### Which of the crystals that contain aluminium has the wanted band gap

This entry searches 12 crystals that contain aluminium for one with a band gap of 0.57 eV, allowing 0.10 eV. I calculate candidates in turn with PBE+D3(BJ), using VASP.

Earlier calculations provide the formation energy for all candidates, listed here.

| candidate | formation energy (eV/atom) |
|---|---|
| AlGa2B3As6 (P3m1) | 0.17 |
| AlCuBr2Cl2 (Cm) | −1.04 |
| AlGaTeSe2 (R3m) | −0.49 |
| Al4Se3S3 (P2/m) | −0.95 |
| AlB5N6 (R32) | −1.09 |
| AlBN2 (Imm2) | −0.98 |
| Al7GaTe4Se4 (R3m) | −0.43 |
| AlGa4InSe3S3 (Cm) | −0.64 |
| ScAlO3 (R3m) | −2.96 |
| AlP3N4 (Imm2) | −0.01 |
| TaAlS4 (P-6m2) | −0.85 |
| AlIn3N4 (P-6m2) | 0.31 |

For crystals that contain aluminium, earlier results suggest that a higher formation energy mostly goes with a smaller band gap, and the choice of candidates follows this.

The first candidate is AlBN2, and its band gap comes out as 2.33 eV. The result is above the target. I turn to a crystal with a higher formation energy, AlGa2B3As6 (0.17 eV/atom), which gives 0.00 eV. A straight line through the last two results puts the target at a formation energy of about −0.11 eV/atom. Of those left, AlP3N4 comes nearest (−0.01 eV/atom). It gives 0.00 eV. Below target. The next choice is Al7GaTe4Se4, with a lower formation energy of −0.43 eV/atom, giving 0.59 eV. The search is complete after four runs, since this crystal is the one that was looked for.